Setting the band gap of In5S5Cl (P2_1/m) through the choice of biaxial strain in the (001) plane

We seek the biaxial strain in the (001) plane at which the band gap of In5S5Cl (P2_1/m) reaches 1.798 eV within 0.006 eV, using calculations with HSE06@PBE in GPAW. Before the calculations, each structure was relaxed with PBE. Computations were restricted to 0, +0.75, +1.5 and +2.25 %.

Starting at 0 %, the result is 1.910 eV. With the first run at an end of the range and its value too high, the remaining candidates all lie on one side. +1.5 % comes next and yields 1.837 eV. A straight line through the last two runs reaches the target at about +2.30 %. The nearest available setting, +2.25 %, gives 1.799 eV. The target of 1.798 eV is thus met within tolerance, after three runs.